The search covers 9 crystals of space group R3m and stops at one whose effective hole mass is 0.319 mₑ, within 0.040 mₑ. Calculations use PBEsol in the unnamed plane-wave code, one candidate per run.

The table below collects the band gap of all candidates, as obtained in earlier calculations.

```
candidate,band gap (eV)
CaPCN,1.385
ZnAlSbTe,1.095
LaSbO3,3.470
Mg4CdS5,2.223
Mg2Cd2HgTe5,0.516
K2BrClO6,4.318
AuCSN,0.962
Al7As6P,1.289
Zn3Hg2S5,0.304
```

Earlier results for crystals of space group R3m show that those with a larger band gap mostly have a larger effective hole mass. The search uses this to choose the next candidate.

The first run, for CaPCN, yields an effective hole mass of 0.435 mₑ. The result is too high, so the next candidate has a smaller band gap: ZnAlSbTe, with 1.095 eV. It gives 0.185 mₑ. From the last two results, a linear estimate puts the target at about 1.250 eV in band gap. Among those left, Al7As6P is nearest at 1.289 eV, and its result is 0.260 mₑ. The search ends without a match. Based on the results so far and the rule that guided the search, the wanted crystal should have a band gap between 1.289 eV and 1.385 eV, but none of the untried candidates falls in this range. The closest result came from Al7As6P, with 0.260 mₑ.